## Target elastic constant C12 of ScN (rock salt): scan over pressure

This search looked for the pressure at which ScN (rock salt) had an elastic constant C12 of 110.9 GPa, within 0.4 GPa. All runs used PBEsol in VASP. Calculations were possible only at 0, 1.5, 3 and 6 GPa, so the search was restricted to these settings.

Starting at 0 GPa, the calculation returned 106.4 GPa. The first result, obtained at the end of the available range, was too low. Only one direction was left to search, and 1.5 GPa was tried next. It gave 108.6 GPa. From the last two runs, a linear estimate placed the target near 3.1 GPa. We used the closest available setting, 3 GPa, and obtained 110.8 GPa. This met the requirement, and no further runs were made.